# Screening crystals that contain gallium for a target formation energy

There are 13 crystals that contain gallium. We need one with a formation energy of -0.131 eV/atom within 0.020 eV/atom. Each candidate is run separately with PBEsol in the unnamed plane-wave code.

Earlier runs already give the volume per atom for all candidates. See the table.

```
candidate,structure,volume per atom (Å³)
GaIn3AsN3,P3m1,16.97
Ga7As6P,R3m,22.28
Ga6Sb5As,Cm,27.48
Al3Ga4InSb8,Pm,29.49
GaIn3Te4,Cmmm,28.07
AlGa2InSb4,R3m,30.19
Al4Ga4As5N3,Pm,17.52
GaAgTe2,P3m1,26.37
GaIn3Sb2AsP,Pm,28.97
Ga2AsP,Pmn2_1,21.31
Al2Ga3InAs2N4,P1,14.72
GaNi5P,P4/mmm,11.17
Ga2InSbAs2,Imm2,26.28
```

Earlier results on crystals that contain gallium are used here. In that group, the formation energy is mostly higher where the volume per atom is larger.

Run 1 is Ga2AsP. The formation energy comes out at -0.358 eV/atom. Below target. Next candidate: Al3Ga4InSb8, whose volume per atom is larger at 29.49 Å³. Result: -0.106 eV/atom. Linear estimate from the last two results: volume per atom near 28.68 Å³. Closest remaining candidate: GaIn3Sb2AsP, at 28.97 Å³. Result: -0.127 eV/atom. The target was -0.131 eV/atom. This crystal meets it, so the search stops.